Matching a required density within crystals of space group Cc

We search 14 crystals of space group Cc for one with a density of 5.45 g/cm³ to within 0.10 g/cm³, computing each candidate in turn with SevenNet-0 in SevenNet 0.13.0. The table lists each candidate with its known mean atomic mass.

| candidate | mean atomic mass (u) |
|---|---|
| MgZn3O4 | 35.6 |
| WMoN2 | 77.0 |
| GaCdCuS3 | 57.0 |
| Ge3Sn3N8 | 49.0 |
| SiGeN2O | 28.9 |
| Cu2SnS3 | 57.0 |
| TiSiN2O | 24.0 |
| TiGeN2O | 32.9 |
| Hf3Ge3N8 | 61.8 |
| AgHgAsS3 | 79.9 |
| SrCaInPd2 | 91.1 |
| AlAsN2O | 29.2 |
| Ga2S3 | 47.1 |
| SiGeSnO6 | 35.0 |

For crystals of space group Cc, a higher density has mostly been found together with a higher mean atomic mass, and the selection relies on this.

For MgZn3O4, the first candidate, the density comes out as 4.78 g/cm³. This is too low, so a crystal with a higher mean atomic mass follows: Ga2S3, with 47.1 u. It gives 3.47 g/cm³. Ga2S3 departs from the rule of thumb, as its result lies further from the target. Factors beyond mean atomic mass play a role. To raise the result, the search moves to a higher mean atomic mass with Hf3Ge3N8 (61.8 u), which gives 6.99 g/cm³. The result exceeds the target. We turn to Ge3Sn3N8, whose mean atomic mass is lower at 49.0 u, and obtain 5.44 g/cm³. With the target of 5.45 g/cm³ met, this crystal is the one sought, found after four runs.